We want to find the share of Co replaced by Ni at which Fe3Co5 (Amm2) has a Young's modulus of 141.9 GPa, allowing 0.2 GPa either way. Each run is a calculation with EAM in LAMMPS 22 Jul 2025. Runs are available at 20, 60, 80 and 100 % and at no other settings.

Our starting point is 100 %, which gives 142.3 GPa. The value from the first run, made at the end of the range, is too high. The remaining settings all lie on one side, so 80 % comes next. It yields 141.3 GPa. No setting reaches the target within the tolerance. The target of 141.9 GPa lies between the results for the neighbouring settings 80 % and 100 %, but neither result is close enough. The closest is 100 %, with 142.3 GPa. A straight line between the two results reaches the target at about 92 %.